# Finding the pressure at which Ga2O3 (Ia-3) reaches a target density

At which pressure does the density of Ga2O3 (Ia-3) reach 6.485 g/cm³, within 0.030 g/cm³? This question is answered by calculations with PET-OMAD-S in UPET. Only the settings 0, 5, 10 and 20 GPa can be used in the calculations.

Starting at 0 GPa, the value comes out as 6.205 g/cm³. The value obtained so far is too low. Since pressure raises the density, the next run uses 10 GPa, which gives 6.500 g/cm³. Since this is within the tolerance, the search is complete. Exactly 6.485 g/cm³ would be expected at about 9.49 GPa, by interpolation between the runs.